At which biaxial strain in the (100) plane does the volume per atom of CuAuSn8 (C222) reach 25.10 Å³, within 0.03 Å³? Calculations with SevenNet-l3i5 in SevenNet 0.13.0 answer this question. At present, runs can be set up at -3.6, -2.4, -1.2 and 0 % only.

With the first setting, 0 %, the value is 25.47 Å³. So far the value is too high. Since stretching a crystal usually gives it more volume, the next setting lies on the side that corrects this, and -1.2 % gives 25.29 Å³. From a linear estimate through the last two runs, the target lies at about -2.5 %. The closest setting, -2.4 %, gives 25.10 Å³. This lies within the tolerance, and the search ends here.